Finding the biaxial strain in the (0001) plane that sets the volume per atom of ScMn6Si3Sn3 (P-6m2)

The task is to find the biaxial strain in the (0001) plane at which ScMn6Si3Sn3 (P-6m2) has a volume per atom of 14.53 Å³, within 0.03 Å³. Each trial is a PBEsol calculation in VASP 6.6.1. The calculations can be carried out only at the following settings: -1.2, 0, +1.2 and +2.4 %.

The opening run is made at +2.4 %, and it returns 15.20 Å³. It is known that stretching a crystal usually gives it more volume. With the present result too high, that points us towards 0 %, and the calculation there gives 14.74 Å³.

A straight line through the last two runs reaches the target at about −1.1 %. The nearest available setting is −1.2 %, which gives 14.51 Å³. This lies within the tolerance, so we are finished after three runs.